A density of 6.5 g/cm³, within 0.4 g/cm³, is wanted from one of 12 crystals of space group P3m1 that contain nitrogen. Calculations with PET-OMAD-S in UPET test the candidates one after another. The mean atomic mass of every candidate is known in advance. It is listed below.

| candidate | mean atomic mass (u) |
|---|---|
| TiW3C2N2 | 81 |
| BeSiN2 | 16 |
| Ti2WCN2 | 53 |
| Hf2TiC2N | 74 |
| Al2GaN3 | 28 |
| Ta2CN | 97 |
| HfTiWN3 | 75 |
| InB3As2N2 | 41 |
| YAlInN3 | 45 |
| ScAl2N3 | 23 |
| ZrPbBiN | 130 |
| Ga5InN6 | 46 |

In crystals of space group P3m1 that contain nitrogen, a higher mean atomic mass tends to come with a higher density. Earlier results show this, and it steers the next pick.

Starting with Al2GaN3, we obtain 4.3 g/cm³. That is too low. So we take a crystal with a higher mean atomic mass: Ga5InN6, at 46 u. It gives 6.3 g/cm³. The target was 6.5 g/cm³, and this crystal meets it. We stop after two runs.